Which of the point defects in crystals that contain nickel has the change in volume per atom I need

This page records a search among 10 point defects in crystals that contain nickel for a change in volume per atom of 3.41 % (tolerance 0.06 %). Calculations were done one by one with EAM in LAMMPS.

Earlier calculations already give the distance to the site's neighbours for all candidates. Here they are:

```
candidate,crystal structure,defect,mean distance to neighbours (Å)
Ni3Pt4,Cm,16.7% Ag,2.695
NiPt,P4/mmm,"Pd-doped, cell of 32 atoms",2.627
FeNi5Pt2,P4/mmm,5% Pd,2.597
Fe5Co2Ni3,P2/m,10% Pt,2.534
CoNiPt2,Pmmm,12.5% Al,2.675
Fe4Ni7Pt5,P-4m2,10% Ag,2.591
Ni3Pt,Cu3Au type,"Pd-doped, cell of 32 atoms",2.589
Fe3Ni4Pd4Pt,Pm,25% Ag,2.694
FeCo2Ni,P4/mmm,25% Cu,2.525
Ni2Cu3,R-3m,7.14% Pt,2.546
```

Earlier results for point defects in crystals that contain nickel show that those with a larger distance to the site's neighbours mostly have a larger change in volume per atom. I used this to guide the choice.

I began with Ni2Cu3 with 7.14% Pt and got -0.05 %. Below the target, so I went to a larger distance to the site's neighbours. Ni3Pt4 with 16.7% Ag (2.695 Å) gives 3.45 %. That matches the target of 3.41 % within the tolerance, so this crystal is the one, found after two runs.